# Target density for AlGa6InN8 (Cm): search over strain along [100] under uniaxial stress

The aim is to find the strain along [100] under uniaxial stress at which the density of AlGa6InN8 (Cm) reaches 5.98 g/cm³, within 0.01 g/cm³. This is determined by calculations with PET-OMAD-S in UPET 0.3.1. Runs can be performed at -3, -1.5, 0, +1.5 and +3 %, and at no other setting.

Starting at −3 %, the calculation returns 6.03 g/cm³. It is known that stretching a crystal usually lowers its density. As the value was too high, the search moved to −1.5 %, and the result was 5.98 g/cm³. The deviation from the target is within the tolerance. The search therefore ends.